### Search over biaxial strain in the (001) plane for a target density of AlGaO3 (Cm)

At which biaxial strain in the (001) plane does the density of AlGaO3 (Cm) come to 4.67 g/cm³, to within 0.01 g/cm³? Calculations with SevenNet-l3i5 in SevenNet are used to find out. Settings other than -0.75, 0, +0.75 and +1.5 % cannot be run.

A first calculation at +1.5 % yields 4.56 g/cm³.
Given that the present value is too low and that stretching a crystal usually lowers its density, the appropriate next setting is +0.75 %. It gives 4.61 g/cm³.
A straight line through the last two points meets the target at about −0.15 %, so the next run is at 0 %, the nearest available setting. It gives 4.66 g/cm³.
The deviation from the target is within the tolerance, which ends the search.